Among 14 crystals that contain titanium, one with a mean nearest-neighbour distance of 2.583 Å, within 0.020 Å, is to be found. Candidates are calculated one by one with MACE-MPA-0 in MACE.

To guide the search, we use the mean atomic mass of each candidate, which is already available:

\begin{tabular}{lrr}
\hline
candidate & structure & mean atomic mass (u) \\
\hline
Zr3Ti3WN7 & Cm & 49.9 \\
Hf2Ti2NbN5 & Cm & 61.6 \\
TiVSi4 & P2/c & 35.2 \\
TiRuGe & P4/nmm & 73.9 \\
HfTiPb2O6 & I4mm & 73.7 \\
TiVCN & R3m & 31.2 \\
Ba2TiNbO6 & P4/mmm & 51.1 \\
ZrTiZn2O6 & R-3 & 36.6 \\
Ti5CN4 & I4/m & 30.7 \\
TiFe2Pd & P4mm & 66.5 \\
Ba2CaTi3O9 & Cmmm & 40.2 \\
Zr2TiPdSi4 & Pm & 56.1 \\
TiMoSiC & P6\_3mc & 46.0 \\
Sc6TiTe2 & P-62m & 63.6 \\
\hline
\end{tabular}

We can be guided by a trend seen before in crystals that contain titanium: those with a higher mean atomic mass mostly have a larger mean nearest-neighbour distance. Starting with TiVCN, we find a mean nearest-neighbour distance of 2.085 Å. The value falls short, which points to a crystal with a higher mean atomic mass. For Hf2Ti2NbN5 (mean atomic mass 61.6 u) the calculation yields 2.162 Å. We are below the target, so we move to TiRuGe, with a higher mean atomic mass of 73.9 u. Its result is 2.595 Å. We have found the crystal we were looking for, which ends the search.